## Matching a desired maximum zone-centre phonon frequency without LO shift among crystals that contain tantalum

Among 9 crystals that contain tantalum, the search looks for one whose maximum zone-centre phonon frequency without LO shift comes to 131.7 cm⁻¹, give or take 20.0 cm⁻¹, calculating candidates one by one with MACE-MPA-0 in MACE 0.3.16.

The mean atomic mass of all candidates is already available and is shown below.

```
candidate  structure  mean atomic mass (u)
TaMoN2        P4/mmm                  76.2
ScTaGeO        P-6m2                  78.6
Ta3Sn          Pm-3n                 165.4
K2TaNbSe6       Pmm2                  82.6
TaNbP2          Imm2                  84.0
TaNbV2O8        Pmmm                  42.0
TaSi4C5         Imm2                  35.3
TaNb2VN4        R-3m                  59.2
TaCo6Mo       P4/mmm                  78.8
```

Earlier results for crystals that contain tantalum offer a useful guide: among them, a higher mean atomic mass mostly goes with a lower maximum zone-centre phonon frequency without LO shift. That pattern shapes the choice of which candidate to try.

The calculation begins with TaMoN2 and returns 325.1 cm⁻¹.

Since the value is above the target, the search moves to a crystal with a higher mean atomic mass, namely K2TaNbSe6 (82.6 u), which gives 288.8 cm⁻¹.

Being too high, the result points towards a higher mean atomic mass, so TaNbP2 is tried next. Its mean atomic mass is 84.0 u, and it yields 309.3 cm⁻¹.

The result for TaNbP2 moved away from the target, against the rule of thumb, so the mean atomic mass is evidently not all that counts. The search goes on. Being too high, the result points towards a higher mean atomic mass, so Ta3Sn is tried next. Its mean atomic mass is 165.4 u, and it yields 133.9 cm⁻¹.

The result sits close enough to the target to settle the matter, and the search ends with this crystal after four runs.